### Identification of a crystal with a given work function among films with (110) faces that contain ruthenium

The question considered here is which of 11 films with (110) faces that contain ruthenium has a work function of 4.44 eV, within 0.03 eV. The work function is calculated for one candidate at a time with PBEsol in GPAW.

The mean nearest-neighbour distance of each candidate, known from earlier calculations, is listed in the table below.

```
candidate        crystal structure                     film  mean nearest-neighbour distance (Å)
ZnRu2Si(110)                P4/mmm                    6.2 Å                                 2.49
ScRu(110)                CsCl type                   13.4 Å                                 2.71
Al3Ru2(110)                 I4/mmm                    6.5 Å                                 2.53
ZrRu(110)                CsCl type                    9.1 Å                                 2.72
HfRu(110)                        –  11 Å, Hf at the surface                                 2.72
Ti2CuRu(110)                P4/mmm                    6.5 Å                                 2.56
NiRu(110)                   P4/mmm                    9.0 Å                                 2.50
TiGaNiRu(110)                 P4mm                    6.5 Å                                 2.49
NiRu2Si2Ge(110)             P4/mmm                    4.2 Å                                 2.44
ZrHfRu2(110)                     –   9 Å, Zr at the surface                                 2.71
Zr5Co2Ru3(110)                   –  11 Å, Co at the surface                                 2.68
```

Among films with (110) faces that contain ruthenium, a larger mean nearest-neighbour distance has generally gone together with a smaller work function in earlier results, and the search makes use of this.

1. The first candidate is ZnRu2Si(110), for which the work function comes out as 4.85 eV.
2. The value lies above the target. The search therefore turns to Zr5Co2Ru3(110), whose mean nearest-neighbour distance of 2.68 Å is larger, and obtains 3.96 eV.
3. A straight line through the last two results places the target at a mean nearest-neighbour distance of about 2.58 Å. Of the remaining candidates, Ti2CuRu(110) comes nearest (2.56 Å), and it gives 4.42 eV.

The search thus ends with this crystal, whose value matches the target of 4.44 eV within the tolerance.